### The birefringence of MgO (rock salt) as a function of the biaxial strain in the (001) plane

To find the biaxial strain in the (001) plane for which the birefringence of MgO (rock salt) equals 0.000 within 0.002, we run a series of PBE+D2 calculations in Quantum ESPRESSO. Runs can be carried out at -1.6, -0.8, 0, +0.8 and +1.6 % but not in between or beyond these settings.

Our first run is at −0.8 % and gives 0.008. The value is above the target. One run alone cannot tell us the direction, so we try −1.6 % next and obtain 0.017. A linear estimate through the two most recent results points to about −0.09 %. At 0 %, the nearest setting available, we get 0.000. Since this lies within the tolerance, no further runs are needed.